For AlWMo (Imm2), the pressure is varied until the Fermi velocity is within 0.010 ×10⁵ m/s of 4.847 ×10⁵ m/s. The runs use PBE in VASP. The available settings are limited to 0, 4, 8 and 16 GPa.

Starting at 8 GPa, the result is 4.981 ×10⁵ m/s.

The value is too high. A single run gives no direction, so a second run follows at 0 GPa, giving 4.842 ×10⁵ m/s.

This meets the target within the tolerance. The search ends after two runs.